Using VASP at the PBE level, we search for the biaxial strain in the (100) plane at which the minimum direct gap of Zr4HfO10 (I4/m) equals 3.609 eV within 0.006 eV. Calculations could be carried out only at 0, +0.5, +1 and +1.5 %.

At 0 %, the first result is 3.627 eV. A result that is too high at the outermost setting leaves only one direction open. The subsequent run therefore used +0.5 %, for which the value was 3.611 eV. With this result inside the tolerance, the search is complete after two runs in total.